## CaO (rock salt): tuning the volume per atom through the biaxial strain in the (111) plane

We seek the biaxial strain in the (111) plane at which CaO (rock salt) has a volume per atom of 14.04 Å³. A deviation of 0.03 Å³ is accepted. The volume per atom is calculated with SevenNet-l3i5, using SevenNet 0.13.0. Calculations are available only at the following settings: -1.6, -0.8, 0, +0.8 and +1.6 %.

The first run, at 0 %, gives 14.19 Å³. So far the result is too high. It is known that stretching a crystal usually gives it more volume. The search therefore moves to −0.8 %. The value there is 14.03 Å³. The result is close enough to 14.04 Å³. The search is complete after two runs. If we interpolate between the runs, exactly 14.04 Å³ corresponds to about −0.750 %.